For TaSiGe (Fdd2), the strain along [100] under uniaxial stress is sought that gives a density of 10.17 g/cm³, with a tolerance of 0.01 g/cm³. All runs use PBEsol in SIESTA 5.4.2. The available settings are limited to 0, +0.5, +1 and +1.5 %, and each run uses one of these.

Starting at 0 %, the calculation yields 10.24 g/cm³.

The current result is too high. It is known that stretching a crystal usually lowers its density, so the search moves to +1 %, where the value is 10.18 g/cm³.

The value is within the tolerance, which ends the search after two runs.